For HfSe2 (CdI2 type), the pressure is to be found at which the change in volume per atom comes to −8.860 % ± 0.300 %. Each setting is calculated with r2SCAN+D3(BJ) in the unnamed plane-wave code. Calculations are available only at the following settings: 1, 2, 3 and 4 GPa.

The first run, at 2 GPa, gives −5.286 %. A second run at 3 GPa is needed, as the value is too high and one point alone cannot show which way to go. It yields −7.178 %.

Assuming a straight-line dependence through the last two runs, the target would be met at about 3.9 GPa. At 4 GPa, the nearest available setting, the result is −8.813 %. The deviation from the target is now within the tolerance. The search therefore ends after three runs.